Reaching a target minimum direct gap in ZrHfSe2S2 (single layer) by varying the biaxial strain in its plane

The aim is to find the biaxial strain in its plane at which the minimum direct gap of ZrHfSe2S2 (single layer) reaches 0.823 eV, within 0.020 eV. Calculations with PBEsol in GPAW are used to answer this. Only the settings -2, -1, 0, +1 and +2 % were available for the runs.

The search begins at 0 %, with a result of 0.654 eV. The first value lies below the target, but with only one point the direction is unclear. A second run at +2 % gives 0.886 eV. From the last two runs, a linear estimate puts the target at about +1.5 %. The closest setting available is +1 %, and there the result is 0.774 eV. Both neighbouring settings, +1 % and +2 %, miss the tolerance, although the target of 0.823 eV lies between their results. The search therefore reports +1 % as the closest, with 0.774 eV. Interpolating linearly between the two results gives an estimate of about +1.4 %.